# Screening crystals of space group R3m by elastic constant C11

I look among 12 crystals of space group R3m for one with an elastic constant C11 of 134.73 GPa within 3.00 GPa, calculating each candidate in turn with Stillinger-Weber in LAMMPS.

Earlier calculations provide the volume per atom for each candidate, as follows.

| candidate | volume per atom (Å³) |
|---|---|
| Cd5Te4Se | 32.665 |
| Zn5Te3Se2 | 26.134 |
| Zn3Hg5Se7S | 25.594 |
| Hg5Te4S | 31.744 |
| Hg5Te4Se | 32.531 |
| Zn3HgSeS3 | 21.924 |
| Zn5Te4Se | 27.195 |
| Zn4CdTeSe4 | 24.766 |
| HgCdSe2 | 27.914 |
| Cd4HgS5 | 24.894 |
| Zn2Cd3Te5 | 31.573 |
| Zn5Hg2TeS6 | 22.599 |

Earlier results for crystals of space group R3m show that those with a larger volume per atom mostly have a lower elastic constant C11. I used this to choose among the candidates. I start with Zn3Hg5Se7S, whose elastic constant C11 comes out at 98.11 GPa. Too low, so next comes Zn3HgSeS3 with a smaller volume per atom of 21.924 Å³, giving 134.93 GPa. It matches the target of 134.73 GPa, so the search ends with this crystal.